Calculations with LDA in CP2K are used to find which of 9 crystals of space group P-6m2 reaches a mean nearest-neighbour distance of 2.79 Å, within 0.03 Å. We go through the candidates one by one. Each candidate comes with a known mean atomic mass, as listed here.

| candidate | mean atomic mass (u) |
|---|---|
| ZrTeSe | 99.27 |
| B2PN | 16.65 |
| Ga5Cd | 76.84 |
| Zr2PbO3 | 72.94 |
| AlBSbN | 43.39 |
| VAsSe4 | 73.62 |
| V2SiS2N2 | 31.73 |
| Mo2SbP | 86.16 |
| Ca2IBr3 | 74.46 |

In earlier results for crystals of space group P-6m2, crystals with a higher mean atomic mass mostly show a larger mean nearest-neighbour distance. The choice of candidate follows this trend.

The first candidate is Ga5Cd, which gives 2.91 Å.

Too high. To bring the value down, we move to a lower mean atomic mass. The next candidate is Zr2PbO3 with 72.94 u, and it gives 2.30 Å.

That is too low, so next we pick a crystal with a higher mean atomic mass: Ca2IBr3, at 74.46 u. It gives 2.79 Å.

That value is near enough to the target, and we stop here with this crystal.